A computational search of films that contain phosphorus for a specified electron affinity

This search targets an electron affinity of 4.15 eV, within 0.03 eV, among 11 films that contain phosphorus. Each candidate is calculated separately with revPBE in GPAW. All structures had been relaxed with PBE prior to these calculations. Earlier calculations give the band gap of each candidate:

| candidate | crystal structure | film | band gap (eV) |
|---|---|---|---|
| GaPSe4(100) | I-4 | 12.0 Å | 1.318 |
| Ga2SbP(110) | – | 9 Å, P at the surface | 0.418 |
| GaInP2(11-20) | P3m1 | 8.1 Å | 1.751 |
| AlInAsP(11-20) | R3m | 6.2 Å | 0.554 |
| GaP(110) | zinc blende | 11.7 Å | 1.281 |
| AlIn3P4(010) | Cm | 10.3 Å | 1.231 |
| InP(10-10) | wurtzite | 14.6 Å | 0.926 |
| AlGaInP3(010) | Cm | 8.0 Å | 1.498 |
| Al4Ga2As3P3(100) | – | 8 Å, P at the surface | 1.273 |
| AlGaSbP(11-20) | P3m1 | 6.2 Å | 0.566 |
| Ga4SbAsP2(100) | – | 8 Å, Sb at the surface | 1.475 |

The choice of the next candidate follows a trend seen in earlier results for films that contain phosphorus: a larger band gap mostly accompanies a smaller electron affinity.

1. The search begins with Al4Ga2As3P3(100). Its calculated electron affinity is 4.09 eV.
2. The value is too low. Next comes AlIn3P4(010), with a smaller band gap of 1.231 eV, giving 3.95 eV.
3. Contrary to the expected trend, AlIn3P4(010) moves the result away from the target. The band gap is clearly not the whole story. Since the value lies below the target, we choose InP(10-10), a crystal with a smaller band gap (0.926 eV). It returns 4.15 eV.

This is the crystal sought, and the search ends after three runs.